### Which value of the biaxial strain in the (001) plane gives GeSn (Cm) the required strain normal to the plane

The task: find the biaxial strain in the (001) plane at which GeSn (Cm) has a strain normal to the plane of 0.57 %, give or take 0.10 %. Each trial is a PBE calculation run in VASP. The available settings are limited to -1, -0.5, +0.5 and +1 %.

We start at +0.5 %. The result is −0.45 %. So far the result is too low. Here it helps that a crystal that is stretched in a plane usually gets thinner across it. Following that, we move to −1 %, which gives 1.06 %. Using a linear estimate through the last two points gives about −0.51 %. The nearest setting is −0.5 %, and there the value is 0.52 %. This is within the tolerance, so the search ends here.